Search among films that contain oxygen for a given electron affinity

Target for this search: an electron affinity of 3.391 eV, within 0.100 eV, among 13 films that contain oxygen. The candidates are calculated one by one with HSE06@PBE in GPAW. Prior to these calculations, all structures had been relaxed using PBE. The band gap of each candidate is known from earlier calculations and is listed below.

```
candidate         crystal structure                     film  band gap (eV)
AlAuO2(10-10)              P6_3/mmc                    7.6 Å          1.148
Li2Nb2SO5(10-11)                  –    9 Å, S at the surface          3.872
Zn4CdO5(10-10)                    –  14 Å, Cd at the surface          2.019
AgIO4(110)                    I-42m                    7.4 Å          2.163
ZrO2(001)                    P2_1/c                   10.6 Å          5.811
HfO2(001)                      Pbca                   10.2 Å          5.344
CsClO4(001)                   F-43m                   16.2 Å          7.083
NaAlO2(010)                  Pna2_1                    7.1 Å          4.597
MgO(11-20)                 P6_3/mmc                    5.3 Å          4.491
SrO(001)                  rock salt                   10.4 Å          3.767
HfAl2CdO6(11-20)              P-3m1                    3.4 Å          4.425
PbCO3(001)                     Pnma                    4.3 Å          4.846
MgZn5O6(10-10)                 P31m                   14.8 Å          3.050
```

The choice is guided by a trend seen in earlier results for films that contain oxygen: where the band gap is larger, the electron affinity is mostly smaller. For CsClO4(001), the first candidate, the calculation gave 1.289 eV. The result falls short of the target. The next candidate is therefore NaAlO2(010), whose band gap is smaller at 4.597 eV. Its result was 2.446 eV. A linear estimate from the last two results placed the target at a band gap of about 2.567 eV. The nearest candidate left was AgIO4(110) (2.163 eV), which gave 5.723 eV. Drawing a straight line through the previous two results pointed to a band gap of about 3.895 eV. Among those left, Li2Nb2SO5(10-11) (3.872 eV) was closest. Its result was 3.809 eV. The straight line through the two latest results met the target at a band gap of about 4.245 eV, and HfAl2CdO6(11-20), at 4.425 eV, was the nearest candidate left. It gave 3.339 eV. The result matches the target of 3.391 eV, so this is the crystal that was looked for. The search took five runs.